### Matching a target effective electron mass within a set of crystals of three elements

This search asks which of 13 crystals of three elements reaches an effective electron mass of 0.290 mₑ, within 0.050 mₑ. The effective electron mass is computed for a single candidate at each step, with SCAN in VASP.

The table below lists the minimum direct gap for every candidate, taken from earlier calculations.

| candidate | minimum direct gap (eV) |
|---|---|
| Sc2CdS4 (spinel) | 1.34 |
| MgHfO3 (P4mm) | 3.03 |
| RbBiSe2 (R-3m) | 1.63 |
| CsGeI3 (cubic perovskite) | 0.48 |
| ScBN2 (R3m) | 2.96 |
| Ca3SeS2 (P-6m2) | 3.00 |
| CaMoO4 (I4_1/a) | 3.75 |
| Al4Sb3As (I-42m) | 1.30 |
| AlPSe4 (I-4) | 2.05 |
| AlPS4 (I-4) | 3.07 |
| In2AsP (Pmn2_1) | 0.44 |
| LuSbO4 (P2_12_12) | 2.26 |
| KInF4 (I-4m2) | 4.82 |

In earlier results for crystals of three elements, minimum direct gap and effective electron mass mostly rise together: a larger minimum direct gap tends to mean a larger effective electron mass.

The first candidate is ScBN2, with an effective electron mass of 1.382 mₑ. Since the result is above the target, we pick a crystal with a smaller minimum direct gap, namely Sc2CdS4 (1.34 eV). It gives 0.290 mₑ. That matches the target of 0.290 mₑ, so this is the crystal we were looking for, found after two runs.